Finding the share of Ir replaced by Co that gives NbIr3 (Cu3Au type) a chosen lattice parameter a

The aim is to find the share of Ir replaced by Co that brings the lattice parameter a of NbIr3 (Cu3Au type) to 3.8713 Å within 0.0020 Å. We calculate this with PBEsol in the unnamed code. We compute this quantity only at 0, 4.17, 8.33 and 16.67 %.

Starting at 8.33 %, we obtain a value of 3.8624 Å. A second run at 0 % gives 3.8815 Å. It is needed because the first value is too low and one run does not show which way to move.

From a linear estimate, the target lies at about 4.4 %. The nearest setting we can use is 4.17 %, and it yields 3.8723 Å. The result meets the tolerance, and no further runs are needed.

For reference, the table below gives each run in chronological order.

| share replaced (%) | a (Å) |
|---|---|
| 8.33 | 3.8624 |
| 0 | 3.8815 |
| 4.17 | 3.8723 |